The task was to determine the biaxial strain in its plane that brings the mean nearest-neighbour distance of ZrTi3P2Te4 (single layer) to 2.6393 Å within 0.0020 Å. I used PET-OMat-S in UPET for this. As it stands, we can compute results at 0, +1.5, +3 and +4.5 % and at no other settings.

I began at 0 %, which gave 2.6256 Å. With the result too low, I relied on the fact that stretching a crystal usually moves its atoms apart. That points towards +3 %, which gave 2.6531 Å. The last two runs, joined by a straight line, suggest about +1.5 %. At +1.5 %, the nearest setting available, the result was 2.6395 Å. As this is within the tolerance, no further runs were needed. The search took three runs in total.